## Finding the right thickness of a film with (001) faces for a target electron affinity of LuN (rock salt)

The question here: at what thickness of a film with (001) faces does the electron affinity of LuN (rock salt) reach 2.8 eV, within 0.1 eV? We answer it with PBE calculations in Quantum ESPRESSO. Only the settings 4.7, 7.1, 9.5 and 11.8 Å can actually be computed here.

The first run, at 11.8 Å, gives 3.1 eV. We started at the edge of the range and landed too high. From here the search can only go one way, so we try 7.1 Å. This gives 2.8 eV. This is within tolerance: 2.8 eV at 7.1 Å, found in two runs.